### Finding the biaxial strain in the (001) plane at which MgZn2CdO4 (Amm2) reaches a target volume per atom

The aim was to find the biaxial strain in the (001) plane that brings the volume per atom of MgZn2CdO4 (Amm2) to 13.783 Å³, within a tolerance of 0.030 Å³, on the basis of PBE calculations carried out in Quantum ESPRESSO 7.5. Runs can be carried out only at -2.4, -1.2, 0, +1.2 and +2.4 %, with no intermediate settings.

At 0 %, the initial run returns 13.952 Å³. With the current value too high, the choice of the next setting follows from the fact that stretching a crystal usually gives it more volume. Accordingly, -2.4 % is calculated next and yields 13.605 Å³. A straight line through the last two runs reaches the target at about -1.2 %. The nearest available setting is -1.2 %, which gives 13.779 Å³. Since this is within the tolerance, the search is complete after three runs.